### Debye temperature across crystals that contain cobalt: locating a target value

The search covers 11 crystals that contain cobalt, looking for a Debye temperature of 433 K with a tolerance of 6 K. Each candidate is calculated separately with PET-OMat-S in UPET 0.3.1.

The following table collects the volume per atom of each candidate from earlier calculations.

```
candidate           volume per atom (Å³)
CaCoNiSn2 (I-4m2)                 20.658
CoNiCuPt (Pmmm)                   12.421
MnCoNi2 (C2/m)                    11.330
MnFe3Co2Pt2 (Pmmm)                12.903
Na2CoSiO4 (C2/m)                   9.899
ZnCo6P4 (P-6m2)                   11.269
FeCo2Ni (C2/m)                    11.064
ZnCo (NiAs type)                  12.252
TiAl4CoNi2 (Pm)                   14.206
HfCo2NiSi4 (Pm)                   13.157
CaCoNiSi2 (I-4m2)                 15.139
```

Within crystals that contain cobalt, those with a larger volume per atom have mostly shown a lower Debye temperature in earlier results, and the selection follows this rule.

The first candidate is ZnCo6P4, with a Debye temperature of 502 K.

A value that is too high calls for a larger volume per atom, so HfCo2NiSi4, whose volume per atom is 13.157 Å³, is calculated next, giving 386 K.

Joining the last two points by a straight line gives about 12.392 Å³ as the volume per atom for the target. Among those left, CoNiCuPt at 12.421 Å³ is nearest, with a result of 348 K.

Contrary to the rule of thumb, CoNiCuPt takes the value further from the target, which shows that the volume per atom alone does not decide it. The search goes on. The next candidate, MnCoNi2, has a smaller volume per atom of 11.330 Å³, chosen because the last result was too low. Its result is 435 K.

The target of 433 K is met by MnCoNi2, at 435 K, after four runs.